### Which pressure gives Sc2AlGaO6 (P-6m2) the wanted lattice parameter c

Here I determine the pressure at which Sc2AlGaO6 (P-6m2) reaches a lattice parameter c of 11.23 Å, within 0.01 Å, by calculation with LDA in VASP 6.6.1. I can only carry out calculations at 0, 4, 8, 12 and 16 GPa and at no other setting.

I start at 0 GPa, which gives 11.51 Å.

The result is too high. I know that pressure usually shortens the lattice parameters, so the next setting is 8 GPa. It gives 11.36 Å.

I draw a straight line through the last two results. It meets the target near 14.9 GPa, so I run at 16 GPa, the closest setting, and get 11.23 Å.

The result lies within the tolerance, and I end the search.